### Finding the share of V replaced by Mo that gives V3Ge (Pm-3n) the wanted density of states near the Fermi level

The question is at which share of V replaced by Mo the density of states near the Fermi level of V3Ge (Pm-3n) reaches 1.252 states/eV per atom, within 0.008 states/eV per atom. I answered it with PBEsol calculations in the unnamed code. The runs are limited to 0, 4.17, 8.33 and 16.67 %.

The first run, at 8.33 %, gives 1.187 states/eV per atom. This is too low. I needed a second point to see the direction. At 0 % I get 1.276 states/eV per atom. A straight line through the last two runs reaches the target at about 2.2 %. The nearest available setting is 4.17 %, which gives 1.234 states/eV per atom. Between the neighbouring settings 0 % and 4.17 %, the result passes through 1.252 states/eV per atom. Neither of them lands within the tolerance, though. 4.17 % comes closest, with 1.234 states/eV per atom. If the result changed linearly between them, the target would sit at roughly 2.4 %.